# MoO3 (single layer): finding the right biaxial strain in its plane for a target band gap

What biaxial strain in its plane puts the band gap of MoO3 (single layer) at 1.64 eV? Within 0.02 eV is good enough. We try settings one by one with PBEsol in VASP 6.6.1. We can't pick any setting we like. We can run at 0, +0.75, +1.5 and +3 %, and only there.

We start at +0.75 %. That gives 1.75 eV.

That's too high. One run doesn't tell us which way to go. So we try 0 % next. It gives 1.64 eV. That is inside the tolerance. We end the search after two runs.